The aim is to find which of 16 crystals of three elements has a band gap of 2.604 eV, within 0.090 eV. The band gap is calculated with r2SCAN+D3(BJ) in GPAW 26.7.0, one candidate at a time. Before these calculations, all structures were relaxed with PBEsol.

The mean atomic mass is already known for each candidate and is listed in the following table.

```
candidate         mean atomic mass (u)
Ga2HgS4 (I-4)                       67
NaInS2 (R-3m)                       50
Cd2TeSe (P-4m2)                    108
Au5Br4F (I4/mmm)                   132
NaZnSb (P4/nmm)                     70
SiGe5C2 (P3m1)                      52
InTlTe5 (I-4)                      137
Ca4S3O (Pm-3m)                      34
In2SbAs (P-4m2)                    107
In4As3P (Pmm2)                      89
AlIn2P3 (Imm2)                      58
HgCdTe2 (P3m1)                     142
Ag5Br4F (I4/mmm)                    88
GaInP2 (P-4m2)                      62
Cu8SO3 (P-42m)                      49
AlGa4As5 (Imm2)                     68
```

Among crystals of three elements, a higher mean atomic mass has mostly gone together with a smaller band gap in earlier results, and the search uses this as a guide.

Starting with Au5Br4F, we obtain 0.000 eV. The value is below the target. The next candidate therefore has a lower mean atomic mass: Ca4S3O, at 34 u, gives 2.659 eV. This crystal meets the requirement, and the search is complete after two runs.